Finding the thickness of a film with (11-20) faces that gives Al2AsP (R3m) a set mean nearest-neighbour distance

The mean nearest-neighbour distance of Al2AsP (R3m) depends on the thickness of a film with (11-20) faces. We look for the setting that gives 2.3805 Å, within 0.0010 Å. Each run uses MACE-MPA-0 in MACE. Only a fixed set of settings is available: 5.9, 9.9, 13.8 and 17.8 Å.

Run one uses 5.9 Å and yields 2.3532 Å. With the first run placed at the extreme end of the range and its result too low, the search could only move in one direction. 13.8 Å was therefore tried next, giving 2.3745 Å. The change helps, but too little. The next run goes further, to 17.8 Å, and yields 2.3805 Å. We are within the tolerance now, and the search stops after three runs.